# The density across crystals that contain rhodium: locating a target value

For 11 crystals that contain rhodium, the density is computed candidate by candidate with PBEsol in Quantum ESPRESSO 7.5 until one reaches 11.814 g/cm³ within 0.300 g/cm³.

Known values of mean atomic mass for all candidates are as follows.

```
candidate	structure	mean atomic mass (u)
CoCuRh4O8	F-43m	47
TiRh2W	P4/mmm	109
Al2CoRh	P4/mmm	54
RhO2	I4_1/amd	45
NiRhRu2	Pmmm	91
Sc6RhTe2	P-62m	70
HfRhGe	P-62m	118
TaRh2Ir	P4/mmm	145
NiPtRhRu	Pmmm	114
TiTaAlRh	P4mm	90
Rh4SbAs	R-3m	101
```

Earlier results for crystals that contain rhodium show that a higher mean atomic mass mostly accompanies a higher density. This trend guides the choice of candidates.

Initial candidate: Al2CoRh, with 7.293 g/cm³. The last value lies below the target. Moving to a higher mean atomic mass, NiRhRu2 (91 u) is calculated, and 11.871 g/cm³ is obtained. This crystal is therefore identified as the one sought, and no further candidates are examined.